This search sought the biaxial strain in the (001) plane giving Hf3Ti2TaN6 (C2/m) a density of 12.25 g/cm³, within 0.04 g/cm³. All runs used PET-OMAD-S with UPET 0.3.1. Runs were possible only at -4.5, -3, -1.5 and 0 %.

Run 1 was made at 0 % and gave 11.72 g/cm³. It is known that stretching a crystal usually lowers its density. Because the current value was too low, -3 % was chosen next. It gave 12.17 g/cm³.

Since the last step had not gone far enough, the search continued to -4.5 %, which gave 12.39 g/cm³. Results for the neighbouring settings -4.5 % and -3 % fell on either side of 12.25 g/cm³, both outside the tolerance, so no setting was found. Interpolating linearly gave about -3.5 %. The closest run was -3 %, with 12.17 g/cm³.